Selecting among crystals that contain titanium by refractive index

Which of the 10 crystals that contain titanium has a refractive index of 3.0? A result within 0.1 is accepted, and the refractive index is obtained for each candidate separately from PBEsol calculations in VASP.

The following values of the minimum direct gap are available from earlier calculations.

| candidate | minimum direct gap (eV) |
|---|---|
| BaTiO3 (P4mm) | 2.17 |
| TiGe3O8 (P2/m) | 1.30 |
| TiCoP (half-Heusler) | 2.22 |
| PbTiO3 (cubic perovskite) | 1.56 |
| Ca2TiSnO6 (I4/m) | 3.15 |
| TiGe2O6 (C222) | 4.17 |
| Sr2HfTiO6 (Amm2) | 2.95 |
| TiPbSO2 (P4mm) | 1.40 |
| Hf3TiO8 (P-43m) | 3.47 |
| Ti3GeO8 (P-4m2) | 2.33 |

Earlier results for crystals that contain titanium show a tendency for a larger minimum direct gap to go with a lower refractive index, and this tendency guides the search.

1. Sr2HfTiO6 is calculated first. The result is 2.2.
2. Since the result falls short of the target, the next candidate should have a smaller minimum direct gap. BaTiO3 is chosen (2.17 eV), and 2.5 is obtained.
3. The value lies below the target. A candidate with a smaller minimum direct gap is therefore needed, and PbTiO3, with 1.56 eV, is calculated, giving 2.9.

This crystal is therefore the one sought, and the search is ended.